# Which of the crystals of space group P3m1 that contain nitrogen has the wanted bulk modulus

One candidate at a time, PET-OMat-S runs in UPET 0.3.1 look for a crystal among 10 crystals of space group P3m1 that contain nitrogen with a bulk modulus of 141.74 GPa, within 7.00 GPa.

Each candidate's formation energy, taken from earlier calculations:

| candidate | formation energy (eV/atom) |
|---|---|
| InTlSbN | 0.239 |
| AlWCN | -0.255 |
| Al4GaIn7N12 | -0.404 |
| HfMoCN | -0.691 |
| TiVCrN3 | -1.083 |
| AlGa2InAs2N2 | -0.039 |
| TiNbV2N4 | -1.169 |
| Sc4AlGa3N8 | -1.177 |
| EuGeN2 | -0.335 |
| Al2B2PN3 | -0.801 |

For crystals of space group P3m1 that contain nitrogen, earlier results suggest that the bulk modulus is mostly lower where the formation energy is higher, so the choice follows the formation energy.

Starting with Al2B2PN3, the calculated bulk modulus is 189.85 GPa.

To come down, the next choice is EuGeN2, whose formation energy of -0.335 eV/atom is higher. It gives 83.48 GPa.

From the last two results, a straight line points to a formation energy near -0.590 eV/atom. HfMoCN is nearest among those left, with -0.691 eV/atom, and gives 286.64 GPa.

A straight line through the two latest results reaches the target at a formation energy of about -0.437 eV/atom. Next is Al4GaIn7N12, the closest left at -0.404 eV/atom, giving 140.17 GPa.

This crystal fits the target, so the search stops here.